Which of the crystals that contain fluorine has the band gap I was after

Here the goal is a band gap of 2.2 eV, to within 0.2 eV, among 13 crystals that contain fluorine. I did the calculations one by one with r2SCAN+rVV10 in the unnamed code.

These are the candidates and their mean atomic mass, which I already had.

| candidate | structure | mean atomic mass (u) |
|---|---|---|
| RbMnF3 | cubic perovskite | 39.5 |
| TaF5 | C2/m | 46.0 |
| PbIF | P4/nmm | 117.7 |
| CaMgF4 | R-3m | 23.4 |
| HF | rock salt | 10.0 |
| CsPbF3 | cubic perovskite | 79.4 |
| KF | P6_3/mmc | 29.0 |
| CaF2 | fluorite | 26.0 |
| CdF2 | P6_3mc | 50.1 |
| TlF | Pbcm | 111.7 |
| ScOF | P4/nmm | 26.7 |
| ScF3 | R-3c | 25.5 |
| CaF2 | Pnma | 26.0 |

In earlier results for crystals that contain fluorine, the ones with a higher mean atomic mass mostly had a smaller band gap, which is what I used here.

1. For CdF2, my first candidate, the band gap is 3.5 eV.
2. This is too high, so a crystal with a higher mean atomic mass is next: TlF, with 111.7 u. It gives 3.2 eV.
3. Since the value is too high, the next choice is PbIF, whose mean atomic mass is higher at 117.7 u. The result is 2.1 eV.

This crystal is the one I was searching for.